For W3MoSi8 (C2/m), runs with SevenNet-0 in SevenNet were used to locate the pressure that gives a lattice parameter c of 8.500 Å ± 0.003 Å. Calculations are available only at the following settings: 0, 2, 4 and 8 GPa.

The search begins at 0 GPa, where the result is 8.513 Å. As pressure usually shortens the lattice parameters, and the value obtained so far was too high, the search continued with 4 GPa. The result was 8.483 Å. From the last two points, a linear estimate puts the target at roughly 1.7 GPa. The nearest setting is 2 GPa, where the result is 8.498 Å. The result is close enough to 8.500 Å, so no further runs are needed. The search took three runs.